Find, with PET-OMat-S in UPET, the strain along [010] under uniaxial stress that gives Ta2O5 (Pmm2) a density of 8.20 g/cm³ within 0.01 g/cm³. The available settings are -3.6, -2.4, -1.2 and 0 %, and no others.

Start at −2.4 %, which gives 8.32 g/cm³. So far the value is too high, and stretching a crystal usually lowers its density. This points to 0 %, giving 8.20 g/cm³. The target of 8.20 g/cm³ is met within the tolerance, and the search stops here.